Our target is a minimum direct gap of 2.035 eV for H3SeC4 (P2_1/c), within 0.010 eV. We vary the pressure and calculate each setting with rVV10 in the unnamed code. The answer has to come from a fixed set of settings, because runs are possible only at 0, 1.5, 3 and 6 GPa.

We start with 0 GPa and obtain 2.323 eV.

Our first choice is the setting at one end of the range, and the result is too high. Only one side is left to search. We continue with 3 GPa, which gives 2.205 eV.

A straight line through the last two runs reaches the target at about 7.3 GPa. The nearest available setting is 6 GPa, which gives 2.030 eV.

This result meets the target within the tolerance, and the search ends.